# Finding the biaxial strain in the (001) plane that gives SiGeO4 (P2_1) the right band gap

Calculations with PBE in CP2K 2026.2 are used to track down the biaxial strain in the (001) plane at which the band gap of SiGeO4 (P2_1) comes to 4.055 eV, allowing a margin of 0.004 eV. Runs are available at -1.5, -0.75, 0, +0.75 and +1.5 % and at no other settings.

Starting at 0 %, the calculation returns 4.025 eV. Too low, then. With just one result there is no telling which way to turn, so the search tries +1.5 % next and obtains 3.971 eV. A linear estimate from the last two runs points to roughly −0.83 %, so the next run uses the nearest available setting, −0.75 %, and yields 4.042 eV. On a linear estimate, the target lies at about −1.16 %. The nearest setting that can be used is −1.5 %, and it gives 4.056 eV. This result is close enough to the target of 4.055 eV, and the search stops.